For BAs (zinc blende), the pressure is sought that gives a minimum direct gap of 3.28 eV, with a tolerance of 0.01 eV. All runs use LDA (VWN) in FLEUR. Geometries were taken from a prior relaxation with PBEsol. The protocol allows calculations at 0, 3, 6, 9 and 12 GPa and at no intermediate or further settings.

The first run is made at 12 GPa and gives 3.35 eV. The first run used an end setting of the range and its result was too high, so only settings on one side remain. The next is 6 GPa, which gives 3.30 eV. A straight line through the last two runs reaches the target at about 3.6 GPa. The nearest available setting is 3 GPa, which gives 3.28 eV. This is within the tolerance, and the search ends.